## AlBP2 (P3m1): density against strain along [1-100] under uniaxial stress

For AlBP2 (P3m1), the density should be 2.540 g/cm³, within 0.005 g/cm³. Which strain along [1-100] under uniaxial stress gives this? PET-OMat-S calculations in UPET are used to find out. Runs are possible only at -3, -1.5, 0, +1.5 and +3 %.

At 0 %, the first run gives 2.564 g/cm³.

The value so far is too high. We know that stretching a crystal usually lowers its density. So the next setting is +3 %. It gives 2.515 g/cm³.

A linear estimate from the last two runs gives about +1.5 %. The closest setting we can use is +1.5 %. The result is 2.539 g/cm³.

That is close enough. The search took three runs.